## Selection of a crystal from films that contain gallium by its band gap

Which of 14 films that contain gallium has a band gap of 2.860 eV, within 0.100 eV? The band gap is calculated for one candidate at a time, with PBEsol in the unnamed code.

Listed below, for each candidate, is the mean nearest-neighbour distance as obtained in earlier calculations.

```
candidate           crystal structure    film  mean nearest-neighbour distance (Å)
Al3Ga2Sb5(100)                     C2   4.8 Å                               2.7698
Al2GaInP4(11-20)                  R3m   5.9 Å                               2.3628
NbGaO4(010)                      P2/c  16.7 Å                               1.8994
AlGaFe3(10-11)                   R-3m  12.5 Å                               2.4098
Ga2AsP(110)                     I-42d   9.8 Å                               2.3632
GaAl3As4(11-20)                 P-3m1   7.5 Å                               2.5770
Ga3AlAs4(11-20)                   R3m   4.0 Å                               2.3944
AlGa4Bi5(100)                    Imm2   6.7 Å                               2.7393
GaAgBrN(11-20)                    R3m   5.0 Å                               2.0797
Li3AlGa2Se3S3(010)                 Cm  16.5 Å                               2.4111
CaGa2(10-10)                 P6_3/mmc   7.7 Å                               2.8122
SrAlGaS4(101)                  P4/nbm   9.2 Å                               2.3111
Al2GaAsP2(010)                   Imm2   9.8 Å                               2.3614
AlGaAsP(010)                       Cm   5.9 Å                               2.3660
```

A trend known from earlier results for films that contain gallium was used: a larger mean nearest-neighbour distance mostly goes with a smaller band gap.

1. Li3AlGa2Se3S3(010) is calculated first. A band gap of 1.047 eV is obtained.
2. A crystal with a smaller mean nearest-neighbour distance is required, as the last value is too low. NbGaO4(010), whose mean nearest-neighbour distance is 1.8994 Å, yields 2.887 eV.

NbGaO4(010) meets the target with 2.887 eV, after two runs.